The aim is to identify, among 17 crystals of space group Fmmm, a crystal with a density of 2.518 g/cm³ within 0.400 g/cm³, calculating the density of one candidate after another with PBEsol in VASP 6.6.1.

The mean atomic mass of every candidate is already known and is listed below.

| candidate | mean atomic mass (u) |
|---|---|
| Bi | 209.0 |
| Y | 88.9 |
| Sb | 121.8 |
| HBr | 40.5 |
| In | 114.8 |
| B | 10.8 |
| Re | 186.2 |
| HCl | 18.2 |
| Ba | 137.3 |
| Be | 9.0 |
| Zn | 65.4 |
| K | 39.1 |
| Zr | 91.2 |
| I | 126.9 |
| Tl | 204.4 |
| Se | 79.0 |
| Hf | 178.5 |

Earlier results for crystals of space group Fmmm show that those with a higher mean atomic mass mostly have a higher density, and this guides the choice of candidates. The calculation for HCl, the first candidate, yields a density of 1.588 g/cm³. As the result is too low, the search moves to a higher mean atomic mass and takes K (39.1 u), which comes out at 0.894 g/cm³. The rule of thumb fails for K, whose result lies further from the target than before. Evidently the mean atomic mass is not the only factor, and the search proceeds. Since the result lies below the target, the next candidate should have a higher mean atomic mass. The crystal Zn, with 65.4 u, gives 7.503 g/cm³. A straight line through the last two results puts the target at a mean atomic mass of about 45.6 u. Of the candidates left, HBr comes nearest, at 40.5 u, and gives 2.866 g/cm³. The result lies within the allowed deviation from the target, and this crystal ends the search.